We screened 10 films with (11-20) faces for an ionisation energy of 8.22 eV, within 0.10 eV, by calculating one candidate at a time with HSE06@PBE in GPAW. Prior to these calculations, the structures were relaxed with LDA. Prior calculations supplied the band gap for the candidates, which is tabulated as follows.

| candidate | crystal structure | film | band gap (eV) |
|---|---|---|---|
| Zn2TeSe(11-20) | P3m1 | 8.2 Å | 2.89 |
| LiGaO2(11-20) | R-3m | 7.2 Å | 4.23 |
| CsICl2(11-20) | R-3m | 12.0 Å | 3.28 |
| GaInN2(11-20) | P3m1 | 8.3 Å | 1.78 |
| ZnSiN2(11-20) | R3m | 7.6 Å | 2.57 |
| CaHfO2F2(11-20) | R3m | 5.5 Å | 6.13 |
| Li2NbBiO6(11-20) | R-3 | 5.1 Å | 2.81 |
| AlGaInAs3(11-20) | – | 8 Å, As at the surface | 1.69 |
| MgZn3O4(11-20) | P3m1 | 6.4 Å | 3.62 |
| BaCa2Sb2(11-20) | P-3m1 | 7.6 Å | 1.49 |

The selection relied on a trend observed earlier for films with (11-20) faces: where the band gap was larger, the ionisation energy was mostly higher as well.

1. First, 6.07 eV was obtained for GaInN2(11-20).
2. The result fell short of the target, so a candidate with a larger band gap was calculated next. For LiGaO2(11-20), with 4.23 eV, the result was 7.07 eV.
3. As the result was too low, CaHfO2F2(11-20) followed, with a larger band gap of 6.13 eV. It gave 8.22 eV.

This value fell within the tolerance, so the crystal was accepted and the search was concluded.